At which strain along [0001] under uniaxial stress does the density of Zr2InC (P6_3/mmc) reach 7.047 g/cm³ within 0.006 g/cm³? Determined by calculations with r2SCAN in GPAW. Calculations can be run at -3, -2, -1 and 0 % and at no other settings.

First run at 0 % gives 7.007 g/cm³.

-2 % comes next, because the value is too low and stretching a crystal usually lowers its density. It yields 7.093 g/cm³.

A straight line through the last two runs reaches the target at about -0.9 %. The nearest available setting, -1 %, gives 7.050 g/cm³.

The search is complete after three runs, as this result lies within tolerance.